## Finding the strain along [010] under uniaxial stress that gives Cu2Ag10Sn3Sb (Pm) the wanted volume per atom

The question for Cu2Ag10Sn3Sb (Pm) is which strain along [010] under uniaxial stress puts its volume per atom at 18.62 Å³, allowing 0.01 Å³ either way. We find out with PBE calculations in SIESTA 5.4.2. Calculations were possible only at -1.6, -0.8, 0, +0.8 and +1.6 %.

The first run, at +0.8 %, gives 18.72 Å³.

The value so far is too high. Since stretching a crystal usually gives it more volume, the next setting should lie on the side that corrects this, so we try -0.8 %, which gives 18.65 Å³.

Drawing a straight line through the last two results, we expect the target at about -1.49 %. The nearest setting we can use is -1.6 %. It gives 18.62 Å³.

That is close enough to the target of 18.62 Å³, and the search stops after three runs.

To keep track of them, the runs are listed here in the same order in which they were done.

```
strain (%)  volume per atom (Å³)
0.8                        18.72
-0.8                       18.65
-1.6                       18.62
```